We look for the share of Se replaced by S at which MgSe (zinc blende) has a bulk modulus of 58.41 GPa, within 0.50 GPa. The runs use PBEsol in GPAW. The available settings are 0, 25, 50 and 100 %. No other settings can be run.

The first run, at 50 %, gives 52.83 GPa. The value is too low, but the direction is not yet known. A second run at 100 % gives 58.23 GPa. This lies within the tolerance of the target. The search took two runs.